We want the biaxial strain in the (110) plane at which BaMnAsP (I4/mmm) has an in-plane stress of -2.372 GPa, give or take 0.200 GPa. I used PET-OMat-S in UPET 0.3.1 to find it. The settings available to me are -1.6, -0.8, +0.8 and +1.6 %, and nothing in between.

At +1.6 %, the first result is 2.160 GPa.

Right now the value is too high. Since more stretching needs more tensile stress, I moved to -0.8 %. The value there is -1.086 GPa.

The linear estimate from the last two runs is about -1.75 %. I used -1.6 %, the closest setting, and got -2.274 GPa.

This one is within the tolerance. The search is finished.